Finding the strain along [0001] under uniaxial stress that gives Li5AuCl6 (R3) a chosen band gap

The goal here is to find the strain along [0001] under uniaxial stress at which Li5AuCl6 (R3) has a band gap of 2.734 eV, within 0.004 eV. We answer this with PBE, using VASP 6.6.1. The set of allowed settings is limited to -1.2, 0, +1.2 and +2.4 %.

We start at +2.4 %. This gives 2.744 eV. The first run used a setting at one end of the range, and its value came out too high. Only settings on one side remain, so the next run uses 0 %. It gives 2.665 eV.

Since the results at 0 % and +2.4 % lie on either side of the target, we try +1.2 %, which lies between them. This gives 2.722 eV. Here the search stops without success. The results for the neighbouring settings +1.2 % and +2.4 % fall on opposite sides of 2.734 eV, and both miss the tolerance. The closer one is +2.4 %, at 2.744 eV. A straight-line estimate between them gives about +1.9 %.